This section traces a search for the biaxial strain in the (010) plane at which the volume per atom of Si2SnCO8 (C2) equals 13.3 Å³, within 0.1 Å³, based on PBE calculations performed in VASP. Calculations are available only at the following settings: -1.5, 0, +1.5 and +3 %.

Starting at -1.5 %, the result is 12.5 Å³.

The current value is too low, and the physics offers a clear guide here: stretching a crystal usually gives it more volume. Following this, the search turns to 0 %, where the value is 12.7 Å³.

That moved toward the target without reaching it. Continuing in the same direction to +1.5 % gives 13.0 Å³.

A straight line through the last two runs reaches the target at about +3.0 %. The nearest available setting is +3 %, which gives 13.3 Å³.

With the result now inside the tolerance, the search ends. It required four runs in all.